Which of 13 crystals that contain vanadium comes to a volume per atom of 13.08 Å³, within 0.40 Å³? Calculations with PBE in VASP, made one candidate at a time, answer this. Below, each candidate is listed with its mean atomic mass, which is already known.

```
candidate  structure  mean atomic mass (u)
V4Ga2PN        P-6m2                 48.52
Y4VGa12        Im-3m                 73.13
NbVCN           Pmm2                 42.47
VGaSnC          P3m1                 62.85
V3Pt           Pm-3n                 86.98
VRe3P4          Pmm2                 91.68
TaNbVN3         P3m1                 61.14
VFe2PtSb8       P2/m                110.98
VCr4SiC       Cmc2_1                 42.72
TaV2SbO10         Pm                 40.33
HfTiVMoO8         P2                 41.77
TaNbV2O8        Imm2                 41.98
TaVCN             Cm                 64.48
```

Among crystals that contain vanadium, a higher mean atomic mass has mostly gone with a larger volume per atom in earlier results. This guided the choice of candidates.

1. I began with V3Pt, which gave 13.92 Å³.
2. As the result was above the target, the next candidate needed a lower mean atomic mass. Y4VGa12, with 73.13 u, gave 19.10 Å³.
3. Contrary to the rule, Y4VGa12 took the value further from the target, which shows that the mean atomic mass alone does not decide. With the result too high, a lower mean atomic mass was called for, and TaV2SbO10 (40.33 u) came next, giving 13.27 Å³.

That places the crystal within the tolerance, and the search among the candidates ended there.